### Selection from crystals of space group C2/m that contain molybdenum by bulk modulus

Among 15 crystals of space group C2/m that contain molybdenum, one with a bulk modulus of 203.06 GPa to within 9.00 GPa was sought. Candidates were calculated one at a time with PET-OMat-S in UPET 0.3.1. The formation energy of each candidate, known from earlier calculations, is listed in the following table.

```
candidate	formation energy (eV/atom)
Zr2HfMoN4	-1.448
CrMoB8	-0.181
Ta2MoC3	-0.392
WMo3N4	-0.434
Ti5MoC6	-0.775
W3MoSi6Ge2	-0.250
VCo4Mo	-0.009
MgAlMo4	0.070
TiAl6Mo	-0.361
W5Mo3N8	-0.353
TiMo6	-0.077
CrAl8Mo	-0.164
ZrMo3N4	-0.616
Hf2WMoN4	-0.850
Ta2W2Mo3	-0.094
```

The choice of candidates was guided by earlier results for crystals of space group C2/m that contain molybdenum, in which those with a higher formation energy mostly show a lower bulk modulus. For TiMo6, the first candidate, the result is 226.66 GPa. The value lies above the target. The search therefore moves to MgAlMo4, whose formation energy of 0.070 eV/atom is higher, and obtains 143.85 GPa. Next, VCo4Mo is chosen, since its formation energy of -0.009 eV/atom lies nearest to -0.035 eV/atom, where a straight line through the last two results meets the target. It gives 203.55 GPa. This matches 203.06 GPa within the tolerance, and the search ends with this crystal.